# A screen of crystals that contain zinc for a target elastic constant C44

Our target is an elastic constant C44 of 63 GPa, within 2 GPa, among 15 crystals that contain zinc. Candidates are calculated one at a time with MACE-MPA-0+D3(BJ) in MACE. The formation energy of each candidate is known from earlier calculations and is listed below.

| candidate | formation energy (eV/atom) |
|---|---|
| CaZnO2 (R3m) | −2.22 |
| Ca3ZnO4 (Pm-3m) | −2.76 |
| Zn5TeC2 (P-62m) | 0.45 |
| Zn2Cd2TeSe3 (R3m) | −0.51 |
| Zn3Cd2HgTe6 (P3m1) | −0.31 |
| MgZnSn2O6 (R3) | −2.05 |
| Ta2Zn2O7 (Fd-3m) | −2.33 |
| Mg3Zn2Se5 (I4/mmm) | −0.98 |
| MgZnCd2S4 (P3m1) | −0.91 |
| HgZnTe2 (P6_3mc) | −0.22 |
| Mg2Zn5O7 (R3m) | −1.93 |
| Zn3Cd2HgSe6 (P3m1) | −0.54 |
| ZnCd2Te2S (P3m1) | −0.37 |
| Zn3CdTe4 (P-43m) | −0.37 |
| Zn3CdO4 (R-3m) | −1.39 |

Earlier results for crystals that contain zinc show that those with a higher formation energy mostly have a lower elastic constant C44, and we use this to guide the choice among them. The first candidate is HgZnTe2, with an elastic constant C44 of 14 GPa. The result falls short of the target, which points to a lower formation energy. We therefore take Ta2Zn2O7 (−2.33 eV/atom) and obtain 63 GPa. That result lies within the tolerance, which makes this crystal the one sought. The search took two runs in total.